In this part we want to find which of 11 crystals that contain zinc has a minimum direct gap of 1.84 eV, within 0.07 eV. The minimum direct gap is calculated for one candidate at a time with LDA in FLEUR MaX-R8.1. Before these calculations, the crystal structures had been relaxed with PBE.

To guide the search, the table shows the known mean atomic mass of each candidate.

```
candidate,mean atomic mass (u)
Mg3Zn2O5 (Immm),28
ZnO (P4_2/mnm),41
Zn2Pb2TeSe3 (Fmm2),114
MgZn2CdTe4 (P3m1),97
Zn3Pb5SeS7 (P3m1),96
ZnCdSe2 (R3m),84
MgZnO2 (P-6m2),30
ZnSe (zinc blende),72
ZnTe (zinc blende),96
Li2ZnO2 (P2_1/c),22
Zn3HgS4 (P3m1),66
```

To pick candidates, we used a trend from earlier results for crystals that contain zinc. There, a higher mean atomic mass mostly comes with a smaller minimum direct gap.

First we calculated Zn2Pb2TeSe3: 0.61 eV. This is lower than we want, so we went to Zn3HgS4, whose mean atomic mass of 66 u is lower. We get 0.57 eV. For Zn3HgS4, the result moved away from the target, against the rule of thumb, so the mean atomic mass is not all that counts. We carried on with the search. Since the value is too low, we pick a candidate with a lower mean atomic mass. That is Li2ZnO2, at 22 u, which yields 2.27 eV. From a straight line through the last two results, the target lies at a mean atomic mass of about 33 u. The nearest candidate left is MgZnO2, with 30 u, giving 1.85 eV. This crystal fits the target of 1.84 eV, and the search ends after four runs.